The aim is to find the isotropic strain at which the width of the top valence band of BP (zinc blende) reaches 6.10 eV, to within 0.04 eV. This is determined from calculations with LDA in the unnamed plane-wave code. Calculations are available only at -2.5, -1, -0.5, 0, +0.5, +1.5 and +2.5 %.

The search begins at 0 %, which gives 5.67 eV. This lies below the target. To establish the direction, a second run is carried out at -1 %, which gives 5.85 eV. A straight line through the last two runs reaches the target at about -2.39 %. The nearest available setting is -2.5 %, which gives 6.12 eV. This lies within the tolerance, so the search ends here.